We look for a crystal among 10 crystals that contain silicon with a band gap of 5.220 eV. A deviation of up to 0.300 eV is accepted. Each candidate is calculated separately with VASP at the HSEsol level. Before these calculations, all structures had been relaxed with PBEsol. Known values of mean atomic mass for the candidates:

| candidate | mean atomic mass (u) |
|---|---|
| Si3GeO8 (Cmmm) | 24 |
| SiGe15 (Pm) | 70 |
| HfBeSi (P6_3/mmc) | 72 |
| SiO2 (Pbcn) | 20 |
| ZrHfSi2O8 (P-4m2) | 38 |
| CrSi2 (P6_422) | 36 |
| La2ZnSiO6 (P4/mmm) | 47 |
| ZrSiO4 (F-43m) | 31 |
| NaAlSi2O6 (C2/c) | 20 |
| Sc2GaInSi4O14 (C2) | 28 |

The choice is guided by earlier results for crystals that contain silicon. They show that a higher mean atomic mass mostly comes with a smaller band gap.

1. For HfBeSi, the first candidate, we get 0.000 eV.
2. Too low. We move to a lower mean atomic mass and try ZrHfSi2O8 (38 u). The result is 5.023 eV.

This crystal matches the target within the tolerance. The search is done.